Among 10 crystals of space group Fm-3m, the aim is a minimum direct gap of 2.214 eV within 0.070 eV. Candidates are calculated one after another with BLYP in SIESTA. Known values of volume per atom, from earlier calculations, are collected in the table below for all candidates.

```
candidate  volume per atom (Å³)
Ba2LaNbO6                17.350
K2SiF6                   15.012
Ba2LuNbO6                15.628
Ba2ZrTiO6                14.520
Rb3ScCl6                 35.293
Ba2YNbO6                 15.983
Cs3ScCl6                 38.566
Mg2FeH6                   7.510
K3ScCl6                  32.700
Ba2ScNbO6                14.774
```

Guiding the choice is a trend seen in earlier results for crystals of space group Fm-3m: a larger volume per atom mostly goes with a larger minimum direct gap.

For Cs3ScCl6, the first candidate, the result is 3.971 eV. With the value above the target, K3ScCl6 is tried next for its smaller volume per atom of 32.700 Å³. The result is 3.875 eV. Since the result is too high, the next candidate has a smaller volume per atom. Ba2LaNbO6, with 17.350 Å³, gives 2.932 eV. For Ba2ZrTiO6, chosen for its smaller volume per atom of 14.520 Å³ after a result that was too high, the calculation gives 2.220 eV. With this crystal found, the search is complete after four runs.